For MgCdHF3 (Cmcm), the band gap depends on pressure. The aim is a value of 7.22 eV, within 0.03 eV. The calculations are done with PBE0@PBE in GPAW 26.7.0. The geometries were not relaxed in this step. They had been relaxed with PBEsol before. The settings at which a calculation may be performed are restricted to 0, 3, 6, 9 and 12 GPa.

Start at 0 GPa. The result is 6.65 eV. The first run used a setting at one end of the range. Its result was too low. Only settings on one side remain. The next run uses 6 GPa. It gives 7.00 eV.

A linear estimate puts the target near 9.8 GPa. The nearest setting available is 9 GPa. There the result is 7.12 eV. Draw a straight line through the last two results. It meets the target near 11.5 GPa. The closest setting is 12 GPa, which gives 7.22 eV. This result is within the tolerance. In total the search used four runs.